The question is which of 12 crystals of four elements has a longitudinal speed of sound of 7.1 km/s, to within 0.1 km/s. Candidates are calculated one after the other with PBEsol in the unnamed code. The volume per atom of every candidate is known from earlier calculations. The following table collects these values.

| candidate | structure | volume per atom (Å³) |
|---|---|---|
| WMoSiN | Pmm2 | 12.59 |
| BeAl2SiAs4 | I-42m | 20.79 |
| TaNbW2Si8 | P-1 | 13.88 |
| Cs4ZrHfI12 | R-3m | 42.59 |
| Ba2AlSbO6 | P4/mmm | 12.74 |
| Th4SeS3O4 | I4mm | 17.63 |
| ScTaPb2O6 | P2_1/c | 13.18 |
| Ti2SiGeO8 | C2 | 20.47 |
| Na2Mg2SbP | Cm | 27.86 |
| HfZn2SiO6 | R3 | 9.94 |
| YSc2InN4 | I-4m2 | 12.35 |
| Zn2Cd4SeS5 | P3m1 | 23.32 |

In crystals of four elements, the longitudinal speed of sound and the volume per atom have mostly varied in opposite directions in earlier results. The search relies on this tendency when choosing candidates.

First, WMoSiN is examined. Its longitudinal speed of sound is 6.2 km/s. The target lies above this value. The next crystal should have a smaller volume per atom, and HfZn2SiO6, at 9.94 Å³, is chosen. Its result is 7.1 km/s. With this result the sought crystal is found. The search is complete.